# Search among crystals of four elements for a target minimum direct gap

To find which of 11 crystals of four elements reaches a minimum direct gap of 0.99 eV within 0.10 eV, the minimum direct gap is calculated for one candidate after another with LDA in CP2K. The mean atomic mass of each candidate is already known and is listed below.

| candidate | structure | mean atomic mass (u) |
|---|---|---|
| Ga6In2TeSe7 | P3m1 | 83.02 |
| TiSnPb2O6 | I4/m | 67.70 |
| ScIn2BN4 | Cm | 42.68 |
| Na2TiMoO6 | R3 | 28.58 |
| Zn3Hg2SeS4 | Imm2 | 80.45 |
| MgTiB2O6 | R-3 | 18.98 |
| Al3GaIn2N6 | Cm | 38.70 |
| YInCdO4 | R3m | 54.30 |
| ScIn2BN4 | P3m1 | 42.68 |
| YSc3Ga3N7 | R3m | 37.93 |
| Sc2AlGaO6 | R3 | 28.26 |

Trend from earlier results, limited to crystals of four elements: higher mean atomic mass, mostly smaller minimum direct gap. Candidates are picked accordingly. The first candidate is MgTiB2O6, with a calculated minimum direct gap of 3.01 eV. The value is above the target, so YInCdO4 comes next. Its mean atomic mass, 54.30 u, is higher, and its result is 1.03 eV. This is the crystal that was looked for, after two runs.